### Which of the crystals of three elements has the wanted volume per atom

The goal is to find which of 12 crystals of three elements has a volume per atom of 13.188 Å³, within 0.600 Å³. The volume per atom is calculated with r2SCAN in the unnamed plane-wave code, one candidate at a time. The mean atomic mass is already known for every candidate. It is listed in the table below.

```
candidate  structure  mean atomic mass (u)
In4SbP3        P-43m                  84.2
ScInCu      P6_3/mmc                  74.4
ZrTa2C3       I4/mmm                  81.5
Ti2GaN      P6_3/mmc                  44.9
ZnCd2Se3        Imm2                  87.9
LaRh3B         Pm-3m                  91.7
Ti2Co7Mo4        R3m                  68.6
TiNbAl2        I-4m2                  48.7
BaPd4O8         R-3m                  53.2
CdSiO3           R-3                  37.7
Zr3Nb3C4        P3m1                  60.0
Zr3TiO8       P4/mmm                  37.5
```

The choice of candidate follows earlier results. For crystals of three elements, the mean atomic mass and the volume per atom mostly rise together.

For the first run, I chose Zr3TiO8. Its calculated volume per atom is 10.559 Å³. Since the value is too low, the search moves to a higher mean atomic mass. The next candidate is Ti2GaN, with 44.9 u. It gives 12.884 Å³. The result lies within the tolerance. This crystal is the answer, found after two runs.